## Searching crystals of two elements for a set density

The task was to find, among 12 crystals of two elements, one whose density was 3.06 g/cm³ within 0.50 g/cm³. Candidates were calculated one at a time with PBE in VASP 6.6.1. The table gives the mean atomic mass of each candidate, known in advance.

```
candidate,structure,mean atomic mass (u)
GeC,wurtzite,42.32
Si2C3,I-4m2,18.44
MoB,Cmcm,53.38
AlSn2,I4/mmm,88.13
SiSn3,P-4m2,96.05
W3Mo,P2/m,161.87
LiPd3,Cu3Au type,81.55
Au2O3,Fdd2,88.39
Li2O,antifluorite,9.96
CdPt3,Cu3Au type,174.41
Ag5Hg,P3m1,123.32
Ta2Mo,Fmmm,152.62
```

We relied on a trend seen earlier for crystals of two elements, where those with a higher mean atomic mass mostly also had a higher density.

The first candidate was Au2O3, with a density of 10.55 g/cm³. Since the result was too high, we chose Li2O, with a lower mean atomic mass of 9.96 u. It gave 2.00 g/cm³. The linear estimate pointed to a mean atomic mass of about 19.68 u. Among the remaining candidates, Si2C3 was nearest with 18.44 u, and it gave 3.21 g/cm³. The target of 3.06 g/cm³ was met by Si2C3, which gave 3.21 g/cm³.